Using UPET and PET-MAD-S 1.6, we search for the strain along [100] under uniaxial stress at which MgAgN (Pnma) reaches a volume per atom of 13.215 Å³ within 0.004 Å³. Calculations are available only at the following settings: -1.6, -0.8, 0, +0.8 and +1.6 %.

At 0 %, the first result is 13.237 Å³. So far the result is too high. We know that stretching a crystal usually gives it more volume. Following that, the next run uses -1.6 % and yields 13.194 Å³. From a linear estimate based on the last two results, the target lies near -0.82 %. At -0.8 %, the closest setting, the result is 13.215 Å³. We have reached the target of 13.215 Å³ within the tolerance, so we stop.